# Which of the crystals of two elements has the wanted mean nearest-neighbour distance?

Consider 11 crystals of two elements. Using PET-MAD-S 1.6 in UPET, we calculate the mean nearest-neighbour distance candidate by candidate until one reaches 2.24 Å within 0.02 Å. The mean atomic mass is already known for every candidate and is listed in the table below.

```
candidate	structure	mean atomic mass (u)
Ga2S3	Imm2	47
HgSe	P6_3/mmc	140
SiC5	P-3m1	15
GePb	wurtzite	140
GaCo	CsCl type	64
BiSb	zinc blende	165
InSi	zinc blende	71
AlSb	zinc blende	74
Na2S	antifluorite	26
TiGa3	I4/mmm	64
BaS2	Cmmm	67
```

For crystals of two elements, earlier results indicate that mean atomic mass and mean nearest-neighbour distance mostly rise together: those with a higher mean atomic mass tend to have a larger mean nearest-neighbour distance. We let this steer the search.

We start with GePb, for which the calculation gives 2.75 Å.

We are above the target and therefore move to a lower mean atomic mass. For AlSb, at 74 u, we find 2.68 Å.

This is too high, so we turn to a crystal with a lower mean atomic mass: SiC5, whose mean atomic mass is 15 u. It gives 1.58 Å.

Joining the last two results by a straight line, we expect the target near a mean atomic mass of 50 u. The closest remaining candidate is Ga2S3, at 47 u, which yields 2.25 Å.

With this result the search ends, since the crystal matches the target of 2.24 Å.